Which pressure gives GeSn6C5 (P3m1) a density of 6.426 g/cm³? A deviation of up to 0.020 g/cm³ is accepted. The density is calculated with PET-OMat-S in UPET. Calculations can be done for 0, 2, 4 and 8 GPa and for no other setting.

A first calculation at 2 GPa gives 6.569 g/cm³. The result is too high, and pressure raises the density. So 0 GPa is the next setting. It yields 6.436 g/cm³. That is within the tolerance, so no further run is needed. Total: two runs.